Which pressure gives Nb6PbS16 (Amm2) the required lattice parameter b

PET-OMat-S calculations in UPET 0.3.1 locate the pressure that gives Nb6PbS16 (Amm2) a lattice parameter b of 12.703 Å, within 0.020 Å. The available runs cover 0, 1, 2 and 4 GPa and no settings in between.

The first run, at 0 GPa, gives 12.810 Å.

The current result is too high, and pressure usually shortens the lattice parameters. The search therefore tries 1 GPa next and obtains 12.710 Å. This lies within the tolerance around the target of 12.703 Å, so the search stops after two runs.